At which pressure does the lattice parameter c of TaNb4N5 (C2/m) come to 7.63 Å, within 0.01 Å? Calculations with optB88-vdW in SIESTA answer this. Runs are possible at 0, 5, 10 and 15 GPa only.

A first run at 5 GPa returns 7.72 Å. The current value is too high. It is known that pressure usually shortens the lattice parameters. This points the search to 10 GPa, and the run there gives 7.67 Å.

A linear estimate from the last two runs puts the target near 14.0 GPa. The run at 15 GPa, the closest setting available, gives 7.62 Å. The search stops at 15 GPa, which gives 7.62 Å and so meets the target. It needed three runs.

The table below lists every run described above, in the order of execution.

```
pressure (GPa)  c (Å)
5                7.72
10               7.67
15               7.62
```